## Tuning the lattice parameter a of Al3CoCu2 (Fmm2) through the pressure

The aim of this part of the work was to locate the pressure for which the lattice parameter a of Al3CoCu2 (Fmm2) equals 4.64 Å within a tolerance of 0.01 Å. The calculations were carried out with PBEsol in VASP 6.6.1. Since runs are possible only at 0, 2.5, 5 and 10 GPa, the answer is restricted to these values.

An initial calculation at 10 GPa yields 4.56 Å. It is known that pressure usually shortens the lattice parameters. As the current result was too low, this pointed to 5 GPa as the next setting, and the run there gave 4.61 Å. The straight line defined by the last two results crosses the target at approximately 2.0 GPa, so the next run was made at 2.5 GPa, the nearest available setting. It yields 4.64 Å. This value lies within the tolerance, so the search was complete after three runs.